From 10 crystals of four elements, a crystal with a volume per atom of 39.065 Å³, within 0.600 Å³, was sought. Each candidate was calculated individually with PBE in VASP 6.6.1.

For all candidates, the mean atomic mass had been determined previously. The values are listed below.

| candidate | mean atomic mass (u) |
|---|---|
| In2NiCu2Ag (P-6m2) | 87 |
| CoPd3Te2S2 (P3m1) | 87 |
| KLaNb2O6 (P4/mmm) | 46 |
| CrCuAsI (R3m) | 79 |
| Al3Ga3In2N8 (Pm) | 39 |
| NbV2Ni4Pd5 (Pmmn) | 80 |
| LaAgSO (I-4m2) | 74 |
| Mg2Zn5Te6S (R3m) | 84 |
| CsYCdTe3 (Cmcm) | 120 |
| Ti2TaCo3Ge3 (Amm2) | 75 |

Candidates were selected using the trend found earlier for crystals of four elements: a higher mean atomic mass mostly came with a larger volume per atom.

1. The search began with CoPd3Te2S2, which gave 18.386 Å³.
2. The result was too low, so a crystal with a higher mean atomic mass was chosen next: CsYCdTe3, with a mean atomic mass of 120 u. It gave 39.135 Å³.

With this result, the crystal that was looked for had been found.